Sought: the pressure at which CdO (rock salt) has a density of 8.582 g/cm³, within 0.040 g/cm³. Calculations with r2SCAN in GPAW. Only the settings 0, 4, 8 and 16 GPa are available for runs.

Run 1 at 0 GPa: 8.183 g/cm³. The value so far is too low. Since pressure raises the density, the next setting is 4 GPa, which gives 8.392 g/cm³. A straight line through the last two results points to about 7.6 GPa. The nearest setting, 8 GPa, gives 8.584 g/cm³. The search is complete after three runs, as this result lies within tolerance.